The search covers 9 niobium-doped crystals that contain oxygen for a substitution energy of 2.82 eV ± 0.06 eV. Each candidate is calculated separately with SevenNet-l3i5 in SevenNet. For each candidate, the distance to the site's neighbours is available from earlier calculations. The values are as follows.

\begin{tabular}{lrrr}
\hline
candidate & crystal structure & defect & mean distance to neighbours (Å) \\
\hline
HfTiO4 & Pmc2\_1 & Nb-doped, cell of 24 atoms & 1.964 \\
ZrO2 & P2\_1/c & Nb-doped, cell of 24 atoms & 2.137 \\
Zr3GeO8 & I-42m & Nb-doped, cell of 24 atoms & 1.953 \\
Sr2ZrTiO6 & I4/m & Nb-doped, cell of 40 atoms & 2.029 \\
TiGe2SnO6 & R3m & Nb-doped, cell of 40 atoms & 2.045 \\
Sr3ZrTi2O9 & P-3m1 & Nb-doped, cell of 45 atoms & 2.010 \\
TiO2 & P3\_121 & Nb-doped, cell of 27 atoms & 1.869 \\
ZrHfGe2O8 & P422 & Nb-doped, cell of 48 atoms & 2.171 \\
SrTiO3 & cubic perovskite & Nb-doped, cell of 40 atoms & 1.996 \\
\hline
\end{tabular}

Earlier results for niobium-doped crystals that contain oxygen show that those with a larger distance to the site's neighbours mostly have a higher substitution energy. This guides the choice of the next candidate.

The first candidate is Nb-doped Sr3ZrTi2O9, with a substitution energy of 1.55 eV. The result is below target. Next is Nb-doped ZrHfGe2O8, with a larger distance to the site's neighbours of 2.171 Å, giving 2.87 eV. This is close enough to 2.82 eV. The crystal sought has been found after two runs.